At which biaxial strain in its plane does the effective hole mass of MgSnSeS (single layer) reach 1.304 mₑ, within 0.010 mₑ? Calculations with WC in SIESTA 5.4.2 answer the question. Calculations are available only at 0, +0.75, +1.5 and +2.25 %.

The first run, at 0 %, gives 1.511 mₑ. At the first setting, which lies at the edge of the range, the value was too high. The search continues on the only side left, with +0.75 %, and the result is 1.387 mₑ.

By a linear estimate from the last two runs, the target lies at about +1.25 %. The closest setting that can be used is +1.5 %, and it gives 1.300 mₑ. The result is within the tolerance, and with that the search is complete after three runs.